## Finding a crystal with a given mean nearest-neighbour distance among crystals that contain oxygen

Which of 11 crystals that contain oxygen has a mean nearest-neighbour distance of 2.123 Å, within 0.020 Å? To answer this, the mean nearest-neighbour distance was calculated for one candidate at a time with r2SCAN in VASP 6.6.1.

Already available for all candidates is the mean atomic mass, as listed here.

| candidate | structure | mean atomic mass (u) |
|---|---|---|
| Mg4ZrSnO8 | P2/m | 31 |
| Ba3CaPd2O6 | C2 | 63 |
| MnZnC2O6 | R-3 | 24 |
| Hf3GeO8 | Cmmm | 61 |
| AlGaFe4O8 | F-43m | 32 |
| BaTi2PbO6 | P4/mmm | 54 |
| CdO2 | Pa-3 | 48 |
| TlCu7O4 | P2/m | 59 |
| HgSO4 | Pmn2_1 | 49 |
| BaCaSn2O6 | Amm2 | 51 |
| CdSeO4 | Pmn2_1 | 43 |

For crystals that contain oxygen, earlier results indicate that the mean nearest-neighbour distance is mostly larger where the mean atomic mass is higher. This relation was used to choose candidates.

For Mg4ZrSnO8, the first candidate, the result is 2.030 Å. Since the value falls short, a candidate with a higher mean atomic mass comes next. That is AlGaFe4O8 (32 u), which gives 1.892 Å. Contrary to the rule of thumb, the value for AlGaFe4O8 lies further from the target, which indicates that the mean atomic mass alone does not decide the outcome. Since the value falls short, a candidate with a higher mean atomic mass comes next. That is CdSeO4 (43 u), which gives 1.753 Å. This step, to CdSeO4, took the result away from the target despite the rule of thumb, and the mean atomic mass is therefore not all that matters. Since the value is below the target, the next choice is Hf3GeO8, whose mean atomic mass is higher at 61 u. The result is 2.123 Å. This matches 2.123 Å within the tolerance, and the search ends with this crystal.